At which pressure does the orbital moment of the most magnetic element of Ti2Al5Co (P4/mmm) come to 0.0444 μB, within 0.0005 μB? This is answered with PBEsol in VASP 6.6.1. The calculations cover only the settings 0, 1.5, 3 and 4.5 GPa.

At 0 GPa, the first run gives 0.0478 μB. Too high a result at the end of the range leaves only one direction open. The first run gave such a result. The next run therefore uses 3 GPa. It yields 0.0411 μB. A straight line through the last two runs reaches the target at about 1.5 GPa. The nearest setting available is 1.5 GPa. It gives 0.0446 μB. That is within the tolerance, so no further run is needed.